Using VASP with PBE, candidates from 13 aluminium-doped crystals are calculated one by one until the substitution energy matches 0.4 eV within 0.1 eV. The table below lists the change in volume per atom of every candidate, taken from earlier calculations.

```
candidate   crystal structure                      defect  change in volume (%)
MnCr2S4                spinel  Al-doped, cell of 28 atoms                -0.434
Si7Sn                   P-4m2  Al-doped, cell of 32 atoms                 0.801
SiGe5N8                    Pm  Al-doped, cell of 28 atoms                 0.305
GaIn2Sb2As               P3m1  Al-doped, cell of 24 atoms                -1.834
Zn2CdS3                  P3m1  Al-doped, cell of 36 atoms                 1.292
Si2GeN4                 I-42d  Al-doped, cell of 28 atoms                 0.088
SiPbC2                  P-4m2  Al-doped, cell of 32 atoms                 1.201
Si                      I-43m  Al-doped, cell of 46 atoms                 0.657
SiGeO4                P-42_1m  Al-doped, cell of 24 atoms                 1.910
SiC2N4                  Pn-3m  Al-doped, cell of 28 atoms                 0.809
MgZn2O3                  Imm2  Al-doped, cell of 30 atoms                -0.138
Be2B             antifluorite  Al-doped, cell of 48 atoms                 2.005
Pd6Si2Ge                   P3  Al-doped, cell of 27 atoms                 0.360
```

In earlier results for aluminium-doped crystals, crystals with a larger change in volume per atom mostly show a higher substitution energy. That is the rule used here to select candidates. We start with Al-doped SiGe5N8. Its substitution energy comes out as -1.4 eV. Too low. A larger change in volume per atom is needed, so Al-doped SiGeO4 (1.910 %) is next, giving 0.7 eV. Too high. A smaller change in volume per atom is needed, so Al-doped Zn2CdS3 (1.292 %) is next, giving 0.6 eV. With the value above the target, Al-doped SiPbC2 is chosen for its smaller change in volume per atom of 1.201 %. It yields 0.4 eV. This crystal matches the target of 0.4 eV within the tolerance, so it is the one we were looking for.